This report covers a search for the pressure that gives AlN (wurtzite) an elastic constant C13 of 124.6 GPa within 1.0 GPa, based on PBEsol calculations in Quantum ESPRESSO. Calculations are restricted to the settings 0, 1.5, 3, 4.5 and 6 GPa.

Starting at 0 GPa, the result is 107.2 GPa.

With 1.5 GPa, the next run gives 113.0 GPa. This follows from the first run, which used the outermost setting and returned a value that was too low, so only one side of the range was left to search.

By a linear estimate the target lies at about 4.5 GPa. The nearest setting, 4.5 GPa, is run next and gives 124.8 GPa.

This agrees with the target within tolerance, which ends the search.